Among 11 films that contain magnesium, one is sought whose surface energy equals 0.880 J/m² within 0.040 J/m². The candidates are calculated one after the other with LDA in CP2K. For each candidate, the mean nearest-neighbour distance has already been calculated. The values are as follows.

| candidate | crystal structure | film | mean nearest-neighbour distance (Å) |
|---|---|---|---|
| MgIn(110) | P4/mmm | 13.9 Å | 3.1317 |
| MgSnO3(0001) | R-3 | 14.1 Å | 1.9951 |
| MgTe(10-10) | NiAs type | 10.9 Å | 2.9289 |
| MgSc(110) | CsCl type | 7.6 Å | 3.0064 |
| MgO(110) | zinc blende | 8.0 Å | 1.9196 |
| MgZnSeS(11-20) | P3m1 | 6.1 Å | 2.3435 |
| MgF2(001) | rutile | 4.6 Å | 1.8921 |
| YMg(110) | CsCl type | 10.8 Å | 3.2217 |
| Mg3Cd(10-11) | P6_3/mmc | 11.0 Å | 3.0192 |
| MgZn2CdO4(010) | Amm2 | 11.8 Å | 1.9311 |
| MgNi(110) | CsCl type | 6.4 Å | 2.5082 |

The choice is guided by earlier results for films that contain magnesium: where the mean nearest-neighbour distance is larger, the surface energy mostly takes a smaller value.

For MgO(110), the first candidate, the calculation gives 1.671 J/m².

The result lies above the target. The next choice is therefore MgNi(110), whose mean nearest-neighbour distance of 2.5082 Å is larger. Its result is 1.489 J/m².

To lower the result, the search moves to a larger mean nearest-neighbour distance: Mg3Cd(10-11), with 3.0192 Å, gives 0.855 J/m².

The search is thus complete: this crystal meets the requirement within the tolerance.